Si2Ge3Sn (P3m1): finding the pressure that gives the wanted volume per atom

At what pressure does Si2Ge3Sn (P3m1) get a volume per atom of 23.38 Å³, within 0.05 Å³? Calculations with PET-MAD-S 1.6 in UPET 0.3.1 answer that. The available runs are at 0, 1, 2 and 3 GPa, and computing at any other setting was not possible.

The first run, at 2 GPa, gives 23.07 Å³.

So far the result is too low, and pressure lowers the volume per atom. That points to 1 GPa, and running it gave 23.38 Å³.

That matches 23.38 Å³ within tolerance, so the search is done.